**Which biaxial strain in the (10-10) plane gives ZnAu5Pt6 (P-6m2) the wanted density?**

The question here is at which biaxial strain in the (10-10) plane the density of ZnAu5Pt6 (P-6m2) reaches 19.77 g/cm³, within 0.03 g/cm³. Calculations with PBEsol in VASP answer it. Since the calculations can only be done at -1.6, -0.8, 0, +0.8 and +1.6 %, the question really comes down to which of these settings gets closest.

At +0.8 %, the starting point, the result is 19.43 g/cm³.

The current result is too low, and stretching a crystal usually lowers its density. Putting those two together, the next setting to try was -0.8 %. It gave 19.75 g/cm³.

At -0.8 % the result is 19.75 g/cm³, which is within range of 19.77 g/cm³. So the search ends here, after two runs.